Finding the shear strain between [1-100] and [11-20] at which Ge (P6_3/mmc) reaches a chosen mean nearest-neighbour distance

The aim here is to find the shear strain between [1-100] and [11-20] at which the mean nearest-neighbour distance of Ge (P6_3/mmc) reaches 2.4369 Å, within 0.0009 Å. This is done with calculations using r2SCAN in GPAW. It should be kept in mind that runs are possible only at 0, +1.8, +3.6 and +5.4 %.

The first run, at 0 %, gives 2.4545 Å. Since the first result was too high and it came from the setting at the very end of the range, the search had to move in the only direction left. This led to +3.6 %, which gave 2.4423 Å. A straight line through the last two runs reaches the target at about +5.2 %. The nearest setting available is +5.4 %, which gives 2.4369 Å. With this value inside the tolerance, the search is finished.